**The biaxial strain in its plane required for a set maximum zone-centre phonon frequency without LO shift in ScInTe2S (single layer)**

For ScInTe2S (single layer), the maximum zone-centre phonon frequency without LO shift depends on the biaxial strain in its plane. Using PBEsol in GPAW, we search for the biaxial strain in its plane that gives 270.8 cm⁻¹, within 2.0 cm⁻¹. Consider only -2, -1, 0, +1 and +2 %, since runs at any other setting are not possible here.

Start with 0 %. The result is 278.3 cm⁻¹.

This is too high. One run does not show which direction lowers the value, so a second run is made at -1 %. It gives 286.6 cm⁻¹.

Drawing a straight line through the last two results puts the target near +0.9 %. The closest setting available is +1 %. It gives 270.1 cm⁻¹.

The value is accepted. In total, three runs were made.